At which biaxial strain in its plane does the electron affinity of As2Te3 (single layer) reach 4.35 eV, within 0.02 eV? Calculations with PBEsol in GPAW answer this. Calculations are available only at the following settings: -0.8, 0, +0.8 and +1.6 %.

A first calculation at 0 % yields 4.13 eV.

The result falls short of the target. A second run at +1.6 %, needed to find the direction, yields 4.35 eV. The run at +1.6 % gives 4.35 eV, which meets the target. That ends the search after two runs.